Dependence of the density of Si (diamond) on biaxial strain in the (001) plane

The question addressed was at what biaxial strain in the (001) plane the density of Si (diamond) would be 2.266 g/cm³, with a tolerance of 0.007 g/cm³. It was answered by a series of PBE calculations in SIESTA 5.4.2. No settings other than -1.2, 0, +1.2 and +2.4 % could be used for the runs.

The initial setting was -1.2 %, for which 2.278 g/cm³ was obtained.

The current value was too high, and because stretching a crystal usually lowers its density, the search turned to the side this implied. At 0 % the result was 2.243 g/cm³.

The target of 2.266 g/cm³ lay between the results for the neighbouring settings -1.2 % and 0 %, but neither came within the tolerance. The closer of the two was -1.2 %, with 2.278 g/cm³. A straight-line interpolation between the two results placed the target at about -0.8 %.